Finding the strain along [001] under uniaxial stress that gives Ba2HfO4 (I4/mmm) the minimum direct gap we want

So, for Ba2HfO4 (I4/mmm): which strain along [001] under uniaxial stress brings its minimum direct gap to 3.624 eV, to within 0.008 eV? We'll work it out with PBE, using FLEUR. Before any of this, the crystal structures were relaxed using PBEsol. We can only run it at -3, -2, -1 and 0 %, so those are the settings to pick from.

First try: 0 %, which gives 3.647 eV.

Too high on the first try, and that was at the end of the range, so there is nothing further in that direction. We go to -1 %, which comes out at 3.626 eV. This result meets the target within the tolerance, and with two runs made, we're finished.